Which biaxial strain in the (100) plane gives TiTaN (P4/nmm) a volume per atom of 12.51 Å³, within 0.02 Å³? Runs with r2SCAN in the unnamed code are used to find it. Runs are available only at -1, -0.5, 0, +0.5 and +1 %.

Starting at +0.5 %, the calculation gives 12.67 Å³. The last result was too high. The next setting was chosen on the side indicated by a known effect. That effect is that stretching a crystal usually gives it more volume. With -0.5 %, the value is 12.52 Å³. No further runs are needed. The tolerance is met.